Choosing the share of Zr replaced by Hf to tune the density of ZrPbS3 (Pnma)

Using UPET 0.3.1 and PET-OMAD-S+D3(BJ), we sought the share of Zr replaced by Hf at which the density of ZrPbS3 (Pnma) comes to 6.144 g/cm³, with a tolerance of 0.070 g/cm³. Runs are available only at 0, 25, 50, 75 and 100 %.

The first run, at 100 %, gives 7.492 g/cm³. With the first run at an extreme setting and its value too high, the search can only continue to one side. 50 % gives 6.817 g/cm³.

A linear estimate from the last two runs puts the target at about 0 %, so we run the closest setting, 0 %, and get 6.122 g/cm³. The target, 6.144 g/cm³, is met within tolerance, and the search ends.

The runs described above, in sequence:

| share replaced (%) | density (g/cm³) |
|---|---|
| 100 | 7.492 |
| 50 | 6.817 |
| 0 | 6.122 |